Search among 8 films with (11-20) faces for an ionisation energy of 4.02 eV, within 0.05 eV. Each ionisation energy is calculated separately, with r2SCAN+SOC in the unnamed code. Structures: relaxed first with PBEsol, a separate method. From earlier calculations, the band gap is known for every candidate. It is listed below.

| candidate | crystal structure | film | band gap (eV) |
|---|---|---|---|
| GePb2C(11-20) | R3m | 4.0 Å | 0.5 |
| InBP2(11-20) | R3m | 7.3 Å | 0.7 |
| ZnSiSb2(11-20) | R3m | 4.3 Å | 0.8 |
| ZrSiC2(11-20) | P3m1 | 6.6 Å | 0.3 |
| InCuO2(11-20) | P3m1 | 3.4 Å | 1.0 |
| Ga2SbAs(11-20) | R3m | 10.4 Å | 0.7 |
| GaInTe2(11-20) | R-3m | 4.2 Å | 0.6 |
| ZnSnSbAs(11-20) | R3m | 4.3 Å | 0.8 |

Among films with (11-20) faces, earlier results link the two properties. When the band gap is larger, the ionisation energy is mostly higher. The choice follows this.

Ga2SbAs(11-20) is calculated first. It gives 4.82 eV.

The last result is too high. So a crystal with a smaller band gap is next: ZrSiC2(11-20), with 0.3 eV. It gives 3.92 eV.

The value falls short. The choice moves to a larger band gap: GePb2C(11-20), at 0.5 eV. It gives 4.53 eV.

After three runs, no crystal was found. The wanted crystal should have a band gap from 0.3 eV to 0.5 eV. This follows from the results and from the rule that guided the search. None of the remaining candidates falls in that window. The nearest value came from ZrSiC2(11-20): 3.92 eV.